The question is which of 13 crystals of three elements has a volume per atom of 34.807 Å³, within 0.900 Å³. We calculate the volume per atom with PBE+D3(BJ) in CP2K 2026.2, one candidate at a time. We start with the mean atomic mass, which is known for all of them.

```
candidate        mean atomic mass (u)
Mg5Sn2O7 (C2/m)                    34
GaSbP2 (P-4m2)                     63
BaAlSi (P-6m2)                     64
HgCdSe2 (P-4m2)                   118
CsSb4F13 (I-4)                     48
HgPbSe2 (P3m1)                    141
In3SbP2 (Imm2)                     88
Ba3SbN (Pm-3m)                    110
In4SeS3 (Pm)                       79
GeSnS4 (P2/m)                      53
Si5SnC6 (P31m)                     28
CuHgCl4 (P-4m2)                    68
Rb2ClF (Pma2)                      56
```

The choice is guided by earlier results for crystals of three elements, in which a higher mean atomic mass mostly came with a larger volume per atom.

First we calculate CuHgCl4. The result is 25.494 Å³.

The result is below the target, so we pick a crystal with a higher mean atomic mass, namely Ba3SbN at 110 u, and get 33.879 Å³.

Fitting a straight line through the last two results gives a mean atomic mass near 115 u. We pick HgCdSe2, at 118 u, the nearest one left, and get 29.189 Å³.

Against what the rule of thumb suggests, HgCdSe2 takes us further from the target, which shows the mean atomic mass isn't the whole story. We're under the target, so the next candidate should have a higher mean atomic mass. HgPbSe2 has 141 u, and it comes out at 34.382 Å³.

That meets the target of 34.807 Å³ within the tolerance, so this crystal is the answer. The search took four runs.